Which of 10 crystals that contain niobium has a Young's modulus of 123.3 GPa, to within 7.0 GPa? We calculate the Young's modulus with SevenNet-0 in SevenNet, one candidate at a time. For reference, the table below lists the volume per atom of every candidate, taken from earlier calculations.

| candidate | volume per atom (Å³) |
|---|---|
| HfTa2NbMo4 (P4/mmm) | 17.29 |
| NbMo (CsCl type) | 17.02 |
| Hf2Nb2C3 (I4/mmm) | 13.50 |
| TiNbSi4 (Amm2) | 14.83 |
| Ta2NbMoO8 (P-1) | 12.39 |
| TiTaNbC3 (P-3m1) | 10.97 |
| HfNbSi2O8 (I-4) | 9.85 |
| Hf3NbO8 (Pmm2) | 11.22 |
| TiNb2Al5Co4 (Pm) | 13.96 |
| TaNb3W4Mo4 (Cm) | 16.74 |

We choose with a rule drawn from earlier results for crystals that contain niobium: a larger volume per atom mostly means a lower Young's modulus.

1. The search begins with TaNb3W4Mo4, which gives 87.1 GPa.
2. The result lies below the target. We therefore move to TiNbSi4, with a smaller volume per atom of 14.83 Å³, and obtain 112.2 GPa.
3. The linear estimate from the last two results places the target near a volume per atom of 13.99 Å³. The closest remaining candidate is TiNb2Al5Co4, at 13.96 Å³, which yields 125.3 GPa.

So this crystal is the answer, matching 123.3 GPa closely enough.